The question was at which share of I replaced by Br the band gap of CsRbSnI6 (F-43m) reaches 0.5 eV, to within 0.1 eV. I've tried to answer it with PBEsol calculations in GPAW 26.7.0. The calculations can only be run at 0, 66.7, 83.3 and 100 %.

The first run, at 0 %, gave 0.0 eV. The first run used a setting at one end of the range, and its result was too low. That leaves only the settings on one side, so I tried 83.3 % next, which gave 0.8 eV. A straight line through the last two runs reaches the target at about 52 %. The nearest available setting is 66.7 %, which gave 0.6 eV. That falls within the tolerance, so no further runs were needed.